Among 10 films that contain germanium, we looked for one with an ionisation energy of 5.00 eV, within 0.10 eV. The ionisation energy was calculated with HSE06 in VASP, candidate by candidate. Before these calculations, the structures were relaxed with PBEsol. Earlier calculations gave the band gap of each candidate. The table lists them.

```
candidate          crystal structure                   film  band gap (eV)
Ge4SnTe2S3(11-20)                R3m                  6.0 Å           0.82
GeSnO4(001)                   P2_1/c                  4.9 Å           2.43
Si5Ge(100)                      Imm2        7.8 Å, H-capped           1.92
Ge2TeS(11-20)                    R3m                  6.0 Å           0.86
GeSn(110)                zinc blende        8.7 Å, H-capped           1.39
Ge15P2N18(0001)                    –  8 Å, P at the surface           2.15
Ge3Sn2Te3Se2(010)                 Cm                  8.3 Å           1.00
Ge4SnTe4Se(11-20)                R3m                  8.4 Å           0.97
Ge3SnTe4(010)                     Cm                  6.3 Å           0.65
GeO2(100)                   P4_32_12                  7.5 Å           4.47
```

Earlier results for films that contain germanium showed a pattern. Those with a larger band gap mostly had a higher ionisation energy. This guided the choice. We started with Ge3SnTe4(010). It gave 4.85 eV. The result was below the target. We chose Ge2TeS(11-20), whose band gap was larger at 0.86 eV. It gave 4.93 eV. That was within the tolerance, so this crystal was the one sought. No more crystals were tried.